**Searching crystals of space group I-4m2 for a given band gap**

We look among 9 crystals of space group I-4m2 for one whose band gap is 0.994 eV, to within 0.100 eV. Each candidate is calculated separately with PBE0 in VASP. All structures were first relaxed with PBEsol. The calculations here then started from them. For each candidate we already have the mean atomic mass:

```
candidate     mean atomic mass (u)
Al3SbAs2                      58.8
Al3Ga2In2P7                   47.6
In3SbAs2                     102.7
Al3Ga2In2Sb7                  93.0
ZrGeO4                        38.0
MgHg4Te5                     146.5
Si9Sn                         37.1
ZrHfSi2S8                     48.5
Ga3SbAs2                      80.1
```

Earlier results for crystals of space group I-4m2 show that those with a higher mean atomic mass mostly have a smaller band gap. That guides the choice here. Starting with ZrHfSi2S8, we get a band gap of 3.299 eV. Since that is too high, we pick a crystal with a higher mean atomic mass, namely In3SbAs2 at 102.7 u. It gives 0.753 eV. Linear estimate from the last two results: a mean atomic mass of about 97.6 u. The closest remaining candidate is Al3Ga2In2Sb7 (93.0 u). Result: 1.645 eV. So this is where the search stops. Going by the results so far and the rule we used to pick candidates, the crystal we want should have a mean atomic mass between 93.0 u and 102.7 u. None of the untried candidates falls in that range. The closest we got was In3SbAs2's, at 0.753 eV.